**Finding the biaxial strain in its plane at which Bi2Te2Se (single layer) reaches a target effective hole mass**

Here the biaxial strain in its plane is varied until the calculated effective hole mass of Bi2Te2Se (single layer) lies within 0.004 mₑ of 0.296 mₑ. All runs use LDA in VASP. The available settings are -0.75, 0, +0.75 and +1.5 %, and runs at any other setting are not possible.

The initial run is made at +0.75 % and returns 0.538 mₑ.

Because the result is too high and one run cannot tell which way to go, -0.75 % is tried as a second setting, giving 0.295 mₑ.

This result lies within the tolerance around the target of 0.296 mₑ, so the search stops here after two runs.

If the results are interpolated, exactly 0.296 mₑ corresponds to a setting of about -0.744 %.